### Reaching a target ionisation energy in AlSb (zinc blende) by adjusting the thickness of a film with (110) faces

This section asks what thickness of a film with (110) faces brings the ionisation energy of AlSb (zinc blende) to 4.728 eV. A tolerance of 0.006 eV applies, and the calculations use PW91 in GPAW. Before these calculations, all structures had been relaxed with r2SCAN. The accessible settings are limited to 6.6, 8.8, 11 and 13.2 Å.

At 6.6 Å, the first calculation gives 4.827 eV. The first run used an extreme setting, and its value was too high. Only settings on one side therefore remain. The next run uses 8.8 Å. It gives 4.761 eV. The last step went the right way but not far enough. The next run is at 11 Å, further on. It gives 4.731 eV. The run at 11 Å meets the target with a value of 4.731 eV. This required three runs in total.